The question here is at which pressure the lattice parameter a of CoNi4Si10 (I4/m) reaches 8.338 Å, within 0.007 Å. We answer it with LDA calculations in VASP. The available settings are limited to 0, 2.5, 5 and 10 GPa.

At 0 GPa, the first calculation yields 8.407 Å.

Our current value is too high, and pressure usually shortens the lattice parameters. The search therefore moves to 2.5 GPa, which gives 8.371 Å.

A linear estimate from the last two runs points to about 4.8 GPa. The nearest setting we can use is 5 GPa, and it gives 8.337 Å.

The result is close enough to the target, so we are done after three runs.